A worked example: screening crystals of space group Imm2 by maximum zone-centre phonon frequency without LO shift

Here we search among 12 crystals of space group Imm2 for a maximum zone-centre phonon frequency without LO shift of 696.5 cm⁻¹. A result within 10.0 cm⁻¹ counts as a match. We calculate the candidates one after another with MACE-MPA-0+D3(BJ) in MACE.

Earlier calculations give us the bulk modulus of every candidate. These values are collected in the following table.

| candidate | bulk modulus (GPa) |
|---|---|
| BeHg4Te5 | 42.7 |
| Ga2InN3 | 147.1 |
| Al2GaSbAs2 | 72.6 |
| Al3BiAs2 | 69.8 |
| LuYAl2O6 | 188.3 |
| Al2BSbAs2 | 86.9 |
| WMo3S8 | 73.7 |
| W2TeS3 | 58.3 |
| Zn4CdTeSe4 | 56.6 |
| Al2InSbAs2 | 65.7 |
| AlGa2N3 | 171.4 |
| Mg4Zn3O7 | 170.2 |

Among crystals of space group Imm2, a higher bulk modulus mostly goes together with a higher maximum zone-centre phonon frequency without LO shift, as earlier results show. This gives us a useful hint for choosing the next candidate.

We begin the search with W2TeS3. The result is 423.7 cm⁻¹. Too low, so next comes Ga2InN3 with a higher bulk modulus of 147.1 GPa, giving 659.1 cm⁻¹. From a straight line through the two most recent results, we aim for a bulk modulus of about 161.2 GPa. The nearest candidate left is Mg4Zn3O7, at 170.2 GPa, and the calculation gives 572.7 cm⁻¹. This is further from the target than before, which the rule of thumb did not predict for Mg4Zn3O7. Clearly, other things besides the bulk modulus play a part. We keep searching. Since the value is too low, a crystal with a higher bulk modulus is chosen next. This is LuYAl2O6, with 188.3 GPa, and it gives 773.3 cm⁻¹. If we draw a straight line through the last two results, it reaches the target at a bulk modulus of roughly 181.4 GPa. The closest remaining candidate is AlGa2N3 (171.4 GPa), which gives 703.2 cm⁻¹. That is within the tolerance, which means we have found the crystal we wanted.